The question addressed here is which biaxial strain in the (0001) plane gives MoSe2 (P6_3/mmc) a volume per atom of 18.77 Å³, to within 0.05 Å³. Runs are carried out with PBE+D3(BJ) in GPAW. Calculations can be run only at the following settings: -3, -2, -1 and 0 %.

A first calculation at 0 % returns 19.68 Å³.

It is known that stretching a crystal usually gives it more volume. With the present value too high, the search therefore moves to -1 %, which returns 19.37 Å³.

On a linear estimate from the two most recent runs, the target lies near -2.9 %. A run at -3 %, the nearest available setting, gives 18.75 Å³.

The target is reached to within tolerance, and the search ends.